# Selecting one of the films with (010) faces by its ionisation energy

This section looks for an ionisation energy of 5.262 eV among 10 films with (010) faces, with a tolerance of 0.100 eV. Calculations use HSE06@PBE in GPAW and are done one by one. The crystal structures were relaxed beforehand with PBEsol.

The following table gives the band gap of every candidate. The values come from earlier calculations.

```
candidate           crystal structure    film  band gap (eV)
HfSnO4(010)                    P2_1/m   3.5 Å            4.5
LiC(010)                         Immm  16.9 Å            4.0
Mg2Be4P3N(010)                     Cm   5.3 Å            1.5
MgSiP2(010)                    Pna2_1   4.0 Å            2.4
Li2HfO3(010)                     C2/c  13.4 Å            4.8
SiO2(010)                          Cc  13.1 Å            3.6
Cs2HfS3(010)                   P2_1/m   3.9 Å            3.7
AlGa5P6(010)                       Cm  11.5 Å            1.8
MgZn2O3(010)                     Imm2  14.5 Å            3.3
AlGa2In3As3P3(010)                 Cm  12.2 Å            1.6
```

In earlier results for films with (010) faces, band gap and ionisation energy mostly rise together. We pick candidates with this in mind. MgSiP2(010) is calculated first. The ionisation energy is 6.414 eV. Too high. Next is Mg2Be4P3N(010), whose band gap is smaller at 1.5 eV. The result is 5.329 eV. This crystal matches the target. No further candidates are needed.